We search among 10 crystals of three elements for one whose minimum direct gap equals 2.07 eV to within 0.20 eV. Each candidate is calculated in turn, using revTPSS in VASP 6.6.1. It should be kept in mind that the geometries come from a prior relaxation with r2SCAN.

For each candidate, the mean atomic mass is known in advance, as shown in the following table.

```
candidate  structure  mean atomic mass (u)
AlIn3O6           R3                  46.7
Rb3NbO8        I-42m                  39.8
NaNO2           Imm2                  17.2
HfSiO4        I4_1md                  45.1
Na2Hf3Cl8        R3m                  66.5
ZrHfO4         P-4m2                  55.6
Pb2SeS          R-3m                 131.4
Sr2PdO3         Immm                  54.9
Y2Si2O7       P2_1/c                  31.5
Rb6Br4O         R-3c                  77.1
```

Among crystals of three elements, a higher mean atomic mass has mostly gone together with a smaller minimum direct gap in earlier results, and the search uses this to decide which candidate to try.

Our first calculation is for Rb3NbO8, and it returns a minimum direct gap of 3.14 eV.

Since the value lies above the target, we turn to a crystal with a higher mean atomic mass, namely ZrHfO4 with 55.6 u, and obtain 4.50 eV.

Contrary to the rule of thumb, ZrHfO4 takes us further from the target. The mean atomic mass evidently does not decide everything, and we carry on. Because the last value is too high, the next candidate should have a higher mean atomic mass. Rb6Br4O, at 77.1 u, is chosen and yields 1.96 eV.

This crystal is therefore the one the search was looking for.